Which of 10 crystals that contain nitrogen has a maximum zone-centre phonon frequency without LO shift of 622.8 cm⁻¹, within 30.0 cm⁻¹? Candidates were calculated one at a time with GFN1-xTB in tblite. For all candidates the mean atomic mass was known in advance:

```
candidate,structure,mean atomic mass (u)
ZrSi5N8,I-4,25
In7As2P3N2,Cm,77
AlB3As3N,P3m1,37
B3SbN4,Imm2,26
In5As4N,R3m,89
AlB5P3N3,C2,18
In6P5N,C222,71
HfSi4GeN8,R3m,34
AlB3P2N2,Cm,19
ScIn5N6,Cm,59
```

Previous results for crystals that contain nitrogen indicated that the maximum zone-centre phonon frequency without LO shift mostly fell as the mean atomic mass rose, those with a higher mean atomic mass having a lower maximum zone-centre phonon frequency without LO shift. The search followed this. B3SbN4 came first and gave a maximum zone-centre phonon frequency without LO shift of 1601.0 cm⁻¹. The result was too high. Next came In5As4N, with a higher mean atomic mass of 89 u, which gave 430.6 cm⁻¹. By a straight line through the last two points, the target lay at a mean atomic mass of about 79 u. Among the remaining candidates In7As2P3N2 was nearest (77 u) and gave 416.2 cm⁻¹. Against the rule of thumb, In7As2P3N2 took the result further from the target. The mean atomic mass was clearly not the only factor, and the search continued. Being too low, the result pointed to a lower mean atomic mass. ScIn5N6 (59 u) was calculated next and gave 608.7 cm⁻¹. This one fell within the tolerance and was taken as the result of the search for 622.8 cm⁻¹.